**Which of the crystals that contain strontium has the isotopically pure lattice thermal conductivity at 300 K we want**

Which of these 8 crystals that contain strontium has an isotopically pure lattice thermal conductivity at 300 K of 5.6 W/(m K), within 0.2 W/(m K)? We find out by running PBEsol in VASP on one candidate at a time.

For each candidate, the mean atomic mass is already known. Here it is:

| candidate | mean atomic mass (u) |
|---|---|
| Sr2BrN (R-3m) | 67.3 |
| Sr2TiO4 (I4/mmm) | 41.0 |
| Sr6ZrO8 (Fm-3m) | 49.7 |
| SrMg2Bi2 (P-3m1) | 110.8 |
| SrSb2O6 (P-31m) | 47.5 |
| NaSrAs (P-62m) | 61.8 |
| Sr2Si (antifluorite) | 67.8 |
| SrZn2N2 (P-3m1) | 49.3 |

If we look at earlier results for crystals that contain strontium, a higher mean atomic mass mostly comes with a lower isotopically pure lattice thermal conductivity at 300 K. We choose the next candidate with that in mind. The first candidate is NaSrAs, which gives 2.4 W/(m K). That lands too low. We choose Sr2TiO4, which has a lower mean atomic mass of 41.0 u, and get 5.5 W/(m K). With 5.5 W/(m K), Sr2TiO4 meets the target of 5.6 W/(m K), and we stop.